Worked example: which strain along [001] under uniaxial stress yields the wanted mean nearest-neighbour distance for NbSn2 (Fddd)

We want the strain along [001] under uniaxial stress at which NbSn2 (Fddd) has a mean nearest-neighbour distance of 2.875 Å. A deviation of up to 0.001 Å is acceptable. The calculations use PBEsol in the unnamed plane-wave code. The calculations are limited to the settings -2.4, -1.2, 0, +1.2 and +2.4 %.

The first run is at 0 %. It gives 2.870 Å. Physics helps here: stretching a crystal usually moves its atoms apart. The current value is too low. So we move to +1.2 %. Its result is 2.872 Å. A straight line through the last two runs reaches the target at about +3.0 %. The nearest available setting is +2.4 %. It gives 2.875 Å. This is within the tolerance. The search ends here.